Among 13 films with (010) faces, I looked for one with a work function of 4.153 eV to within 0.060 eV, running AM05 in SIESTA on one candidate after the other. The mean nearest-neighbour distance of each candidate is already known from earlier calculations:

| candidate | crystal structure | film | mean nearest-neighbour distance (Å) |
|---|---|---|---|
| HfTiSi2(010) | – | 8 Å, Hf at the surface | 2.6435 |
| PtSi(010) | Pnma | 3.6 Å | 2.4479 |
| TaNb(010) | Cmme | 7.0 Å | 2.7814 |
| Ag3O4(010) | – | 9 Å, O at the surface | 2.0309 |
| VNi2(010) | – | 7 Å, V at the surface | 2.4282 |
| NiCu2Sn(010) | P2_1/m | 8.6 Å | 2.5447 |
| Si3Sn2C(010) | Imm2 | 11.8 Å | 2.2437 |
| TiMoSi2(010) | – | 8 Å, Mo at the surface | 2.6405 |
| TiTaSi2(010) | – | 8 Å, Ta at the surface | 2.6411 |
| NiSi(010) | Pmmn | 8.2 Å | 2.3098 |
| MgZn3O4(010) | Amm2 | 3.9 Å | 1.9143 |
| VNi4Mo(010) | – | 7 Å, Mo at the surface | 2.4648 |
| VCrNi4(010) | – | 7 Å, Cr at the surface | 2.4075 |

Among films with (010) faces, a larger mean nearest-neighbour distance has mostly gone with a smaller work function in earlier results, so the next candidate is chosen accordingly.

The first candidate is Ag3O4(010), with a work function of 6.029 eV.

The last result lies above the target. Going to a larger mean nearest-neighbour distance, the choice is HfTiSi2(010) with 2.6435 Å, giving 3.127 eV.

The straight line through the two most recent results crosses the target at a mean nearest-neighbour distance of about 2.4269 Å. VNi2(010), at 2.4282 Å, is the closest candidate left and gives 3.992 eV.

A straight line through the last two results puts the target at a mean nearest-neighbour distance of about 2.3881 Å. Of the remaining candidates, VCrNi4(010) comes closest with 2.4075 Å, and it gives 4.143 eV.

This is close enough to 4.153 eV, and the search ends here after four runs.